The question is which biaxial strain in the (001) plane gives YPd3Ge (P4mm) a density of 8.43 g/cm³, with a tolerance of 0.01 g/cm³. Runs with PBE in GPAW 26.7.0 settle it. Our calculations admit no settings other than 0, +1, +2 and +3 %.

We start the search at 0 %, which gives 8.58 g/cm³. The value so far is too high. Since stretching a crystal usually lowers its density, the next run moves to +1 %, which gives 8.50 g/cm³.

The last two runs, joined by a straight line, point to roughly +1.9 %. We choose +2 %, the nearest available setting, and find 8.43 g/cm³. With this value inside the tolerance, the search stops. It takes three runs in all.